At which biaxial strain in the (001) plane does Zn3CdO4 (Pm) attain a mean nearest-neighbour distance of 2.004 Å, within 0.002 Å? PBE calculations in VASP 6.6.1 address this. Runs are available at -3, -1.5, 0, +1.5 and +3 % and at no intermediate values.

The first run, at +3 %, gives 2.039 Å. Physical reasoning sets the next step: stretching a crystal usually moves its atoms apart. As the value is too high, the search continues at 0 % and obtains 2.021 Å. A straight line through the last two runs reaches the target near -2.8 %. The nearest available setting, -3 %, gives 2.005 Å. Since this matches the target of 2.004 Å within the tolerance, no further runs are needed.